## Finding the biaxial strain in the (0001) plane that gives Hf2Ti3C2N3 (R3m) a chosen volume per atom

For Hf2Ti3C2N3 (R3m), the biaxial strain in the (0001) plane is sought at which the volume per atom comes to 10.94 Å³ (within 0.04 Å³). The runs use PET-OMat-S in UPET. Only the settings -2.4, -1.2, 0, +1.2 and +2.4 % are available for runs.

A first run at 0 % yields 10.78 Å³. So far the value is too low, and stretching a crystal usually gives it more volume. Hence the next run uses +2.4 %. Result: 11.14 Å³. A linear estimate from the last two runs gives about +1.1 %. The next run uses the nearest setting, +1.2 %, and gives 10.96 Å³. The result is close enough to 10.94 Å³, and the search is complete after three runs.